# Crystals of space group I-4m2 screened for longitudinal speed of sound

I used PET-MAD-S 1.6 in UPET 0.3.1 to find which of 9 crystals of space group I-4m2 reaches a longitudinal speed of sound of 3.82 km/s. The tolerance was 0.10 km/s, and each run covered one candidate.

The volume per atom of every candidate is already known from earlier calculations. I have listed them below.

```
candidate,volume per atom (Å³)
Ga2InB2N5,9.57
Be5TeS4,15.89
MgHg4S5,25.41
ZnCd2Se3,26.67
Zn3Te2Se,26.53
Al2BAs2P,19.00
AlGa2Sb3,29.12
In3Sb2P,31.62
AlIn2Sb2N,25.54
```

Earlier results tell us something about crystals of space group I-4m2. When the volume per atom is larger, the longitudinal speed of sound is mostly lower. I relied on that.

I started with AlGa2Sb3, which gives 4.13 km/s. That is too high. So the next candidate has a larger volume per atom: In3Sb2P, at 31.62 Å³. It gives 3.85 km/s. So this is the crystal that meets 3.82 km/s.